## Search over biaxial strain in the (0001) plane for a given maximum zone-centre phonon frequency without LO shift of LiAlO2 (R-3m)

The question addressed here is which biaxial strain in the (0001) plane gives LiAlO2 (R-3m) a maximum zone-centre phonon frequency without LO shift of 737 cm⁻¹, to within 3 cm⁻¹. Runs are carried out with PBE in the unnamed code. Only the settings -2.4, -1.2, 0, +1.2 and +2.4 % are available for these runs.

The first run, at 0 %, gives 704 cm⁻¹. The value is too low. With only one point there is no indication of direction, so a second run follows at +2.4 %, giving 675 cm⁻¹. Fitting a straight line to the last two results puts the target at roughly -2.7 %. The closest setting that can be used is -2.4 %, and it gives 735 cm⁻¹. With this the target of 737 cm⁻¹ is met to within tolerance, and no further runs are needed.